Which of the 12 crystals that contain copper reaches a formation energy of -0.8130 eV/atom, within 0.0400 eV/atom, follows from calculations with RPA@r2SCAN in VASP, run for one candidate at a time. The crystal structures come from an earlier relaxation with a different method, r2SCAN.

Below, the table shows the mean atomic mass of each candidate, available beforehand.

```
candidate            mean atomic mass (u)
ZnCuO2 (P4/mmm)                        40
Ni3CuO4 (Fmmm)                         38
NiCuO2 (R-3m)                          39
Cu2Ge (P4/nmm)                         67
CuPd2Ge (Heusler)                      87
ZnNiCu2 (P4/mmm)                       63
Al3Cu2 (P-3m1)                         42
ZnCuO2 (P3m1)                          40
TaAl2Cu (P4/mmm)                       75
Ga3Cu2 (P-3m1)                         67
NiCuO2 (I4_122)                        39
Al4Co2CuRu (I4/mmm)                    49
```

For crystals that contain copper, earlier results link a higher mean atomic mass to a higher formation energy in most cases. The choice of the next candidate follows this trend.

1. Ni3CuO4 comes first and gives -0.9172 eV/atom.
2. Since the value lies below the target, the search picks Al3Cu2, whose mean atomic mass of 42 u is higher. It gives -0.1571 eV/atom.
3. Too high. A candidate with a lower mean atomic mass follows, namely NiCuO2 (R-3m) at 39 u, and yields -0.8309 eV/atom.

This matches the target of -0.8130 eV/atom, and the search ends after three runs.